Which of 13 crystals that contain zirconium has a formation energy of -2.342 eV/atom, within 0.090 eV/atom? I calculate the formation energy with revTPSS in VASP 6.6.1, one candidate at a time.

The table shows the mean nearest-neighbour distance of the candidates, taken from earlier calculations.

```
candidate  structure  mean nearest-neighbour distance (Å)
ZrMoN2        P4/mmm                                2.225
ZrTiSn2O6       P4mm                                2.043
Sr2ZrTiO6     P4/mmm                                2.152
ZrRh       CsCl type                                2.825
BaZr2PbO6       I4mm                                2.191
Ba2ZrPbO6      Fm-3m                                2.282
ZrHfN2        P4/mmm                                2.272
BaZr2PbO6       Amm2                                2.190
ZrTi2VSi4       Pmmm                                2.575
Zr2SiGeO8       Imm2                                1.872
ZrTiPb2O6     P4/mmm                                2.156
PbZrO3          P4mm                                2.149
ZrTe            Pnma                                2.869
```

Earlier results for crystals that contain zirconium show that those with a larger mean nearest-neighbour distance mostly have a higher formation energy. I use this to guide my choice. For ZrMoN2, the first crystal I calculate, the result is -0.972 eV/atom. Since the value is too high, I choose a crystal with a smaller mean nearest-neighbour distance, namely Zr2SiGeO8 at 1.872 Å. Its result is -2.667 eV/atom. From the last two results, a straight line suggests a mean nearest-neighbour distance near 1.940 Å. I take ZrTiSn2O6, the nearest of those left at 2.043 Å, and obtain -2.387 eV/atom. So this is the crystal the search was after, and I stop here.